In this exercise, the volume per atom of 11 crystals of two elements is calculated candidate by candidate with BLYP+D3(BJ) in VASP 6.6.1, until one is found at 11.4 Å³ within 0.7 Å³. We have at our disposal the mean atomic mass of each candidate, listed in the table below.

| candidate | mean atomic mass (u) |
|---|---|
| Al2O3 (R-3c) | 20.4 |
| Au2Pb (cubic Laves) | 200.4 |
| Al2O3 (Amm2) | 20.4 |
| WGe (rock salt) | 128.2 |
| CdF2 (fluorite) | 50.1 |
| PbS (P6_3mc) | 119.6 |
| Hf3Au (Cu3Au type) | 183.1 |
| NiO (rock salt) | 37.3 |
| CdSe (wurtzite) | 95.7 |
| VH (rock salt) | 26.0 |
| MgO (zinc blende) | 20.2 |

Since earlier results for crystals of two elements show that a higher mean atomic mass mostly accompanies a larger volume per atom, we let the mean atomic mass guide the choice.

Starting with Hf3Au, we obtain 19.7 Å³. The value lies above the target, which points to a crystal with a lower mean atomic mass. For PbS, with 119.6 u, the result is 27.0 Å³. For PbS, the value moved away from the target rather than toward it. The mean atomic mass is therefore not the only factor, and the search goes on. As the result is too high, we proceed to MgO, whose mean atomic mass of 20.2 u is lower. The calculation gives 11.7 Å³. This crystal is therefore the one sought, and the search ends here.